**CuSe (P4/nmm): finding the right biaxial strain in the (001) plane for a target density**

Goal for CuSe (P4/nmm): find the biaxial strain in the (001) plane at which its density reaches 6.40 g/cm³, within 0.01 g/cm³. We calculate this with PBE+D3 in GPAW. The available settings are limited to 0, +0.8, +1.6 and +2.4 %, and the answer must be sought among these.

The first run, at 0 %, gives 6.50 g/cm³.

+1.6 % is the next setting to try, since the current value is too high and stretching a crystal usually lowers its density. It comes out at 6.40 g/cm³.

That is within the tolerance, so the search stops here after two runs.